This section looks for one among 14 crystals of two elements with a maximum atomic spin moment of 1.064 μB, within 0.070 μB. Candidates are calculated one at a time with PBEsol in Quantum ESPRESSO. The crystal structures had been relaxed with PBE before these calculations.

The following table collects known values. It lists the density of states near the Fermi level of each candidate, as found in earlier calculations.

| candidate | DOS within 0.2 eV of the Fermi level (states/eV per atom) |
|---|---|
| FeCo (WC type) | 1.46 |
| TiS (zinc blende) | 1.38 |
| Ni3Pd (P-6m2) | 2.10 |
| NiPt (R-3m) | 1.54 |
| FeSb2 (Pnnm) | 0.90 |
| NiPt (P3m1) | 1.62 |
| MnCu5 (P2/m) | 0.47 |
| Ni3Pd2 (R-3m) | 1.72 |
| Ni3Pt (P-6m2) | 2.05 |
| Co7Ir3 (P3m1) | 1.11 |
| CoRh (R-3m) | 1.42 |
| CoCu (NiAs type) | 1.01 |
| VPd3 (I4/mmm) | 0.99 |
| Ni3Pd (Cmmm) | 1.71 |

Earlier results for crystals of two elements show that those with a higher density of states near the Fermi level mostly have a smaller maximum atomic spin moment. This guides the choice.

The search begins with VPd3, which gives 0.971 μB. The result is too low. The next candidate is FeSb2, with a lower density of states near the Fermi level of 0.90 states/eV per atom. It gives 1.090 μB. So this crystal meets the target of 1.064 μB. The search stops.